### The biaxial strain in the (001) plane that gives Cu2PdSn (P2_1/m) a chosen density

At what biaxial strain in the (001) plane does Cu2PdSn (P2_1/m) have a density of 10.127 g/cm³, within 0.008 g/cm³? PBEsol runs in VASP 6.6.1 are used to find out. Runs are possible only at -1, -0.5, 0, +0.5 and +1 %.

Starting at 0 % yields 10.087 g/cm³. Because stretching a crystal usually lowers its density, a value that is too low calls for a move toward -1 %. There the result is 10.164 g/cm³. From the last two runs, a linear estimate gives roughly -0.52 %. -0.5 % is the nearest setting on offer, and it yields 10.127 g/cm³. With 10.127 g/cm³, the run at -0.5 % meets the target. This took three runs in all.

Listed here in chronological order are all the runs just described.

| strain (%) | density (g/cm³) |
|---|---|
| 0 | 10.087 |
| -1 | 10.164 |
| -0.5 | 10.127 |